**Matching a desired maximum zone-centre phonon frequency without LO shift within a set of crystals that contain hafnium**

In this example we ask which of 14 crystals that contain hafnium has a maximum zone-centre phonon frequency without LO shift of 561.65 cm⁻¹, within 20.00 cm⁻¹. The maximum zone-centre phonon frequency without LO shift is calculated for one candidate at a time, using PET-MAD-S 1.6 in UPET. Before we begin, it is helpful to see the mean nearest-neighbour distance of each candidate. The values in the table come from earlier calculations.

| candidate | mean nearest-neighbour distance (Å) |
|---|---|
| Zr4HfTi3Si8 (Pm) | 2.54 |
| Zr3Hf4C3N4 (I4mm) | 2.28 |
| Zr2HfCN2 (P3m1) | 2.28 |
| HfPtSi (half-Heusler) | 2.63 |
| Hf2NbMoN4 (P-6m2) | 2.21 |
| HfTaN2 (P4/nmm) | 2.20 |
| HfTi2MoN4 (P3m1) | 2.14 |
| HfNF (P-1) | 2.06 |
| Hf2Ti3C5 (R-3m) | 2.22 |
| BaHfGeCl (R3m) | 2.86 |
| Hf3Si4N7 (Immm) | 1.96 |
| HfGaN2F (P-6m2) | 1.96 |
| Hf2TaC3 (P-3m1) | 2.27 |
| HfC (rock salt) | 2.32 |

For crystals that contain hafnium, earlier results suggest a simple rule: where the mean nearest-neighbour distance is larger, the maximum zone-centre phonon frequency without LO shift is mostly lower. We let this rule guide the search. To begin with, we calculate HfPtSi and find a maximum zone-centre phonon frequency without LO shift of 279.87 cm⁻¹. The result falls short of the target. Following the rule of thumb, we move to a smaller mean nearest-neighbour distance and calculate Zr2HfCN2, whose mean nearest-neighbour distance is 2.28 Å. The result is 565.76 cm⁻¹. Since the value lies within the tolerance, this is the crystal we set out to find. In total the search required two runs.